Searching crystals that contain scandium for a target formation energy

The task is to find, among 9 crystals that contain scandium, a crystal with a formation energy of -2.21 eV/atom, to within 0.06 eV/atom. Each candidate is calculated separately with PBEsol in SIESTA 5.4.2. Known values of the mean nearest-neighbour distance from earlier calculations are given for all candidates in the table below.

| candidate | mean nearest-neighbour distance (Å) |
|---|---|
| ScHfSb (P4/nmm) | 2.925 |
| ScIn3O6 (Cm) | 2.085 |
| ScAlO3 (R-3c) | 1.914 |
| ScAsO4 (I4_1/amd) | 1.791 |
| ScAl3N4 (Pm) | 1.911 |
| ScInO3 (Cm) | 2.067 |
| YSc2In2N5 (R3m) | 2.294 |
| ScHF2 (P4/mmm) | 1.971 |
| ScAgSO (P3m1) | 2.209 |

Earlier results for crystals that contain scandium suggest a rule. Those with a larger mean nearest-neighbour distance mostly show a higher formation energy, and this steers the choice. The search begins with ScHF2, which gives -2.82 eV/atom. The value is too low. ScAgSO, with a larger mean nearest-neighbour distance of 2.209 Å, comes next and gives -1.58 eV/atom. Drawing a straight line through the last two results gives a mean nearest-neighbour distance of about 2.088 Å for the target. Next, then, is ScIn3O6 (2.085 Å), with -2.18 eV/atom. The result matches the target of -2.21 eV/atom, so this is the crystal sought. The search ends after three runs.